# Screening of crystals of space group R-3m that contain oxygen for a target mean nearest-neighbour distance

We sought, among 10 crystals of space group R-3m that contain oxygen, a crystal with a mean nearest-neighbour distance of 1.947 Å, within 0.020 Å. The mean nearest-neighbour distance was calculated for one candidate at a time with MACE-MPA-0 in MACE.

Known values of mean atomic mass for the candidates are collected in the table below.

```
candidate   mean atomic mass (u)
Li2Mn3CoO8                    26
Zr2HfGeO8                     47
RbKCd2O3                      57
CrAuO2                        70
NaLi7O4                       11
ScSiO                         30
LiAsO2                        28
CsBiO2                        93
Ba3P2O8                       46
Ba2CuBrO2                     75
```

Earlier results for crystals of space group R-3m that contain oxygen show that those with a higher mean atomic mass mostly have a larger mean nearest-neighbour distance, and this trend was used to guide the choice of candidates.

Starting with CsBiO2, the calculated mean nearest-neighbour distance is 2.630 Å.

Being above the target, this result points to a lower mean atomic mass. Li2Mn3CoO8, with 26 u, was therefore calculated next and gives 1.957 Å.

Its value matches the target of 1.947 Å within the tolerance, so this is the crystal being looked for.